### How to tune the density of B2SbP (R3m) through the biaxial strain in the (0001) plane

We look for the biaxial strain in the (0001) plane at which B2SbP (R3m) has a density of 4.707 g/cm³. A result within 0.010 g/cm³ of this counts as a match. All runs use rev-vdW-DF2 in CP2K. It helps to know from the start that runs are possible only at 0, +1, +2 and +3 % and at no setting in between.

The search starts at +3 %, where the result is 4.549 g/cm³. The value so far is too low. We know that stretching a crystal usually lowers its density, so the next setting should lie on the side this points to. We try +2 %, which gives 4.628 g/cm³. If we draw a straight line through the last two results, it meets the target at roughly +1.0 %. We take the closest available setting, +1 %, and get 4.710 g/cm³. Because this is within the tolerance, the search is finished after three runs.